### Selection from films that contain aluminium by electron affinity

Target: an electron affinity of 2.870 eV within 0.040 eV, among 15 films that contain aluminium. Each candidate was calculated individually with PBE+D3(BJ) using SIESTA. The calculations used crystal structures that had been relaxed with PBE. Values of the band gap from earlier calculations are collected below for all candidates.

| candidate | crystal structure | film | band gap (eV) |
|---|---|---|---|
| Al4C3(11-20) | R-3m | 8.4 Å | 0.937 |
| MgAlInO4(11-20) | R3m | 5.0 Å | 1.607 |
| Al3Ga2As5(100) | I-4m2 | 8.1 Å | 1.186 |
| AlGa2Sb2As(010) | Imm2 | 8.6 Å | 0.818 |
| Al3GaAs3P(11-20) | R3m | 8.0 Å | 1.217 |
| AlN(10-10) | wurtzite | 10.8 Å | 2.681 |
| AlGaPN(11-20) | R3m | 3.5 Å | 2.512 |
| Al2Ga3As5(11-20) | R3m | 4.1 Å | 1.810 |
| Al3BP4(010) | Cm | 7.4 Å | 1.619 |
| AlGaCu2O4(11-20) | P-3m1 | 7.4 Å | 0.969 |
| Al4InAs2P3(11-20) | R3m | 8.0 Å | 1.328 |
| Al2Ga3As4P(11-20) | R3m | 4.0 Å | 1.872 |
| AlGa2B2P5(11-20) | R3m | 7.2 Å | 0.962 |
| Al2Ga3Sb5(100) | I-4m2 | 8.8 Å | 0.693 |
| AlGa2As2P(11-20) | P3m1 | 6.0 Å | 0.426 |

The choice of candidates relied on earlier results for films that contain aluminium, in which the electron affinity is mostly smaller where the band gap is larger. The calculation for AlGa2Sb2As(010), taken first, yields 3.738 eV. The result is too high. The next candidate, Al2Ga3As4P(11-20), has a larger band gap (1.872 eV) and gives 3.513 eV. This is above the target, so a crystal with a larger band gap was chosen next: AlN(10-10), whose band gap is 2.681 eV. It gives 2.898 eV. This crystal is the one sought, and the search ends after three runs.